Which of 8 crystals that contain cadmium has a Young's modulus of 141.2 GPa, within 5.0 GPa? The Young's modulus is calculated for one candidate at a time. The calculations use SevenNet-0 in SevenNet. Each candidate's formation energy comes from an earlier calculation. The table gathers these values.

```json
[
  {"candidate": "Zn2Cd2SeS3", "structure": "P3m1", "formation energy (eV/atom)": -0.677},
  {"candidate": "Na2CdFeAs2", "structure": "P-4m2", "formation energy (eV/atom)": -0.174},
  {"candidate": "Ba4ZnCdSn2", "structure": "R-3m", "formation energy (eV/atom)": -0.523},
  {"candidate": "MgZnCd2O4", "structure": "R3m", "formation energy (eV/atom)": -1.502},
  {"candidate": "Na3LuCdSe4", "structure": "P-43m", "formation energy (eV/atom)": -0.983},
  {"candidate": "MgZnCdO3", "structure": "P3m1", "formation energy (eV/atom)": -1.672},
  {"candidate": "CdPb3S4", "structure": "Pmmm", "formation energy (eV/atom)": -0.519},
  {"candidate": "Mg6CdO7", "structure": "I4/mmm", "formation energy (eV/atom)": -2.431}
]
```

Earlier results for crystals that contain cadmium show a trend. Those with a higher formation energy mostly have a lower Young's modulus. This guides the choice. First comes Na2CdFeAs2. Its result is 27.0 GPa. The result is below the target. A crystal with a lower formation energy is needed. MgZnCd2O4 has a formation energy of -1.502 eV/atom, and it gives 74.2 GPa. The value is too low. The next crystal, Mg6CdO7, has a lower formation energy: -2.431 eV/atom. It gives 194.7 GPa. Too high. The next candidate needs a higher formation energy. That is MgZnCdO3, at -1.672 eV/atom. Its result is 139.9 GPa. The value lies within the tolerance. The crystal we wanted has been found.